Which of 12 crystals of three elements has an effective hole mass of 1.3 mₑ, within 0.1 mₑ? The effective hole mass was calculated for one candidate at a time with LDA in the unnamed code.

For each candidate, the band gap has already been calculated. These values are collected below.

```
candidate,band gap (eV)
Sc3In2N5 (R-3m),1.10
B4PN3 (Cm),0.99
MgSnO2 (P4mm),1.46
Ba4Se3S5 (P1),0.91
AlGa2As3 (P3m1),0.78
Si2GeN4 (P1),3.85
AlIn3P4 (P-43m),1.23
SnSiO4 (Cmmm),2.41
Zr3TiO8 (P4/mmm),1.45
MgCdS2 (P3m1),1.87
ZrSiC2 (P6_3mc),0.60
BiPS4 (I-4),0.80
```

Among crystals of three elements, a larger band gap has in earlier results mostly gone together with a larger effective hole mass, and the search makes use of this.

1. A first calculation on MgCdS2 yields 0.5 mₑ.
2. As the result falls short of the target, the search moves to a larger band gap. The next candidate, Si2GeN4 (3.85 eV), yields 1.5 mₑ.
3. To lower the result, a candidate with a smaller band gap is needed. SnSiO4, at 2.41 eV, gives 1.3 mₑ.

The result falls within the tolerance, so this crystal is the one that was looked for, and the search ends after three runs.